Screening crystals of space group P2_1/c for a target band gap

Using HSE06 in VASP, I went through 9 crystals of space group P2_1/c one at a time to find one with a band gap of 0.879 eV, allowing 0.100 eV. The crystal structures had been relaxed with PBE before these calculations. The mean atomic mass of each candidate was already known and is listed below.

| candidate | mean atomic mass (u) |
|---|---|
| K3GaSe3 | 60.6 |
| BaPSe3 | 81.0 |
| SiGeO4 | 27.5 |
| K3GaS3 | 40.5 |
| HgSb4 | 137.5 |
| Li3CuF6 | 19.8 |
| K3GaTe3 | 81.4 |
| HfO2 | 70.2 |
| Y2TiNiO6 | 38.0 |

Earlier results for crystals of space group P2_1/c showed that those with a higher mean atomic mass mostly had a smaller band gap, so I used that to guide the choice. My first pick was SiGeO4, with a result of 4.519 eV. The result was above the target, so the next candidate needed a higher mean atomic mass. I chose K3GaTe3 (81.4 u), which gave 2.493 eV. The last two points, on a straight line, pointed to a mean atomic mass of about 124.3 u. Among the remaining crystals, HgSb4 with 137.5 u was closest. It gave 0.631 eV. After three runs, I stopped the search with nothing found. The target was 0.879 eV. The results and the search rule put the wanted mean atomic mass between 81.4 u and 137.5 u, and no candidate left untried had a mean atomic mass there. The nearest we got was HgSb4, with 0.631 eV.